For Si2SnO6 (C2) I look for the strain along [100] under uniaxial stress at which the volume per atom comes to 13.97 Å³, within 0.02 Å³, using PBEsol calculations in VASP 6.6.1. The runs I have available cover -3, -1.5, 0, +1.5 and +3 % and nothing in between.

I begin at 0 %, which gives 14.15 Å³. So far the result is too high, and I know that stretching a crystal usually gives it more volume. That points me to -3 %. It gives 13.96 Å³. That is within the tolerance, so I stop here.